# On finding a specified net spin moment per atom among crystals of four elements

Calculations with PBEsol in the unnamed code are used to find, among 13 crystals of four elements, one with a net spin moment per atom of 0.147 μB within 0.030 μB. Each calculation treats a single candidate.

For each candidate, the table below gives the mean nearest-neighbour distance obtained in previous calculations.

```
candidate    structure  mean nearest-neighbour distance (Å)
FeNi4Pd2Pt        Pmm2                               2.5027
CaCo2Si4O12         C2                               1.6947
Mn3Au2PtSb3       P3m1                               2.6920
KLaMoO4         P4/nmm                               2.1269
VSiN2F2             Pm                               1.6884
Ta2NbMnO8         Imm2                               1.9853
Ba2Mn3As2O2     I4/mmm                               2.3134
Fe2Cu2Te3S          C2                               2.3034
CoPtIrRu          P4mm                               2.5912
CoCu2Ag2Rh3         P1                               2.5410
Sr2NiTeO6         I4/m                               2.0737
Sr2FePbO6         I4/m                               2.0477
NaZr2FeO6         Amm2                               2.0096
```

For crystals of four elements, previous calculations indicate that the net spin moment per atom is mostly larger where the mean nearest-neighbour distance is larger. The candidates are selected on this basis.

Starting with Ta2NbMnO8, one obtains 0.336 μB. Since the value is too high, the search moves to a smaller mean nearest-neighbour distance and takes CaCo2Si4O12 (1.6947 Å), which yields 0.421 μB. Contrary to expectation, the calculation for CaCo2Si4O12 moves the result away from the target. The mean nearest-neighbour distance is therefore not decisive by itself. The search is continued. Since the value is too high, the search moves to a smaller mean nearest-neighbour distance and takes VSiN2F2 (1.6884 Å), which yields 0.167 μB. This crystal is therefore the one sought, and the search ends.